The aim is to find the pressure at which Be (hcp) has a density of 1.95 g/cm³, to within 0.01 g/cm³. Runs are made with PBEsol in the unnamed plane-wave code. Only the following settings can be run: 0, 2.5, 5 and 10 GPa.

A first calculation at 0 GPa gives 1.91 g/cm³.

So far the result is too low. From physics we know that pressure raises the density. Following that, the next run is at 5 GPa, which gives 1.98 g/cm³.

A linear estimate through the two latest runs points to about 2.9 GPa. Taking the nearest setting, 2.5 GPa, we obtain 1.95 g/cm³.

Since this lies within the tolerance, the setting is accepted and the search ends.